**Screening crystals that contain strontium for elastic constant C33**

Among 12 crystals that contain strontium, one with an elastic constant C33 of 352.4 GPa within 10.0 GPa is sought. Candidates are calculated one after another using PBEsol in SIESTA.

Earlier calculations give the formation energy of each candidate, as listed in the following table.

\begin{tabular}{lrr}
\hline
candidate & structure & formation energy (eV/atom) \\
\hline
Sr2H2BrCl & P4mm & -1.7436 \\
SrZnAu5 & I-4m2 & -0.4183 \\
SrZrO3 & P4/mbm & -3.5122 \\
SrPb2 & CdI2 type & -0.4376 \\
Sr5AlCd4 & P4/mmm & -0.2649 \\
Sr2SiO4 & I4/mmm & -3.0757 \\
SrNiF6 & R-3m & -2.6686 \\
SrSn2PbO6 & P4/mmm & -1.8426 \\
SrTiO3 & P4/mbm & -3.4298 \\
SrLi2GeS4 & I-42m & -1.4150 \\
Sr3Te2Se & P-6m2 & -1.8714 \\
SrLiN & P4\_2/mmc & -0.7865 \\
\hline
\end{tabular}

For crystals that contain strontium, previous results show a lower elastic constant C33 in most cases where the formation energy is higher. This relation directs the search.

The first candidate is SrZnAu5, with an elastic constant C33 of 216.9 GPa.

As the result falls short of the target, the next candidate has a lower formation energy. This is SrSn2PbO6, at -1.8426 eV/atom, which gives 293.9 GPa.

The last two results, taken on a straight line, point to a formation energy of about -2.9247 eV/atom. The closest remaining crystal, Sr2SiO4 with -3.0757 eV/atom, gives 256.4 GPa.

Against the expected trend, Sr2SiO4 gives a result further from the target. The formation energy is evidently not the only factor, and the search goes on. A result below the target calls for a crystal with a lower formation energy. The next candidate, SrZrO3 (-3.5122 eV/atom), gives 357.1 GPa.

This crystal thus meets the target of 352.4 GPa within the tolerance and ends the search after four runs.